The question in this section is which of 14 crystals of space group R-3c has a density of 5.59 g/cm³, to within 0.20 g/cm³. The density was calculated one candidate at a time with SevenNet-l3i5 in SevenNet 0.13.0.

Below is a table of the candidates with their mean atomic mass, which is already known.

| candidate | mean atomic mass (u) |
|---|---|
| ScBO3 | 20.75 |
| YAlS3 | 42.41 |
| LuYO3 | 62.37 |
| CuBiO3 | 64.10 |
| FeF3 | 28.21 |
| Sr4PtO6 | 58.32 |
| Ca4PtO6 | 41.04 |
| NbCuO3 | 40.89 |
| VF3 | 26.98 |
| MnCO3 | 22.99 |
| Ba4ZrO6 | 66.96 |
| YGaO3 | 41.33 |
| Sr3LiTaO6 | 49.70 |
| Ba4PtO6 | 76.40 |

Among crystals of space group R-3c, previous results show that the density is mostly higher where the mean atomic mass is higher, so the choice was guided by the mean atomic mass. The calculation for ScBO3, the first candidate, gives 3.35 g/cm³. The result falls short of the target, so YAlS3 was chosen for its higher mean atomic mass (42.41 u). It gives 3.56 g/cm³. As this is too low, a crystal with a higher mean atomic mass was needed, and CuBiO3, at 64.10 u, gives 7.64 g/cm³. Based on a straight line through the last two results, the mean atomic mass needed is about 53.20 u. The closest remaining candidate is Sr3LiTaO6 (49.70 u), giving 5.68 g/cm³. Since this is within the tolerance, the search ended here with the crystal that was being looked for, having needed four runs.